# Shear modulus across crystals that contain germanium: progress toward a match

The question for this part of the work was which of 17 crystals that contain germanium reaches a shear modulus of 66.7 GPa, within 3.0 GPa. We answered it with SevenNet-l3i5 calculations in SevenNet 0.13.0, one candidate after another. The formation energy of each candidate is known from earlier calculations and is listed in the table below.

```
candidate,formation energy (eV/atom)
CoPtGe2 (Pmc2_1),-0.36
SrZrCo4Ge4 (C2/m),-0.46
ZrGeO4 (Pmn2_1),-2.39
Ta2GeC (P3m1),0.04
TaNb2Co3SiGe2 (Amm2),-0.50
Co3PtSiGe3 (Pm),-0.35
ZrPtGe (half-Heusler),-1.01
GePb2C (Cm),0.94
HfGeO3 (cubic perovskite),-2.13
CaTi2GeO6 (Fm-3m),-2.52
Ge13Sn (Cm),0.01
MgCo4Ge (P-6m2),0.02
ZrHfGe2O8 (Cm),-2.46
Zn2SiGeP4 (I-4),-0.28
Ge2SnN4 (P2_1/m),0.05
LiTaGeO5 (Pnma),-2.32
V2CoNiSiGe (I2_12_12_1),-0.35
```

Earlier results for crystals that contain germanium show that those with a higher formation energy mostly have a lower shear modulus, and this was used to guide the choice of candidates.

For ZrPtGe, the first candidate, the shear modulus turned out to be 35.0 GPa.

This is too low, so we turned next to a crystal with a lower formation energy, namely CaTi2GeO6, whose formation energy is -2.52 eV/atom. It gave 95.6 GPa.

Drawing a straight line through the two most recent results points to a formation energy of roughly -1.80 eV/atom. Among the candidates left, HfGeO3 lies closest, at -2.13 eV/atom, and its calculation returned 67.0 GPa.

That matches the target of 66.7 GPa, and the search was complete.